**Locating the strain along [001] under uniaxial stress at which Pb2SeS (P4/mmm) reaches a target density**

We search for the strain along [001] under uniaxial stress at which the density of Pb2SeS (P4/mmm) reaches 7.86 g/cm³ within 0.01 g/cm³, using PBEsol calculations in VASP 6.6.1. The available settings are limited to 0, +1, +2 and +3 %.

Our starting point is 0 %, with a result of 8.05 g/cm³. We know that stretching a crystal usually lowers its density. As the present value is too high, the search continues with +2 % and obtains 7.92 g/cm³. The last two runs define a straight line that meets the target at about +2.9 %. We therefore calculate at +3 %, the nearest option, which gives 7.86 g/cm³. The result meets the target of 7.86 g/cm³ within the tolerance, so the search stops after three runs.

The table that follows gives each run described above, in chronological order.

```
strain (%)  density (g/cm³)
0                      8.05
2                      7.92
3                      7.86
```